This search looks for the shear strain between [110] and [001] that gives K2PtBr6 (Fm-3m) a mean nearest-neighbour distance of 2.762 Å, with a tolerance of 0.001 Å. All runs use PBE in VASP. The available settings are limited to 0, +1.2, +2.4 and +3.6 %.

At 0 %, the first result is 2.776 Å.

With the extreme setting, the first result was too high. The search therefore continued on the one remaining side with +2.4 %, which gave 2.767 Å.

A straight line through the last two runs reaches the target at about +3.7 %. The nearest available setting, +3.6 %, gives 2.762 Å.

This meets the target of 2.762 Å within the tolerance, and the search stops after three runs.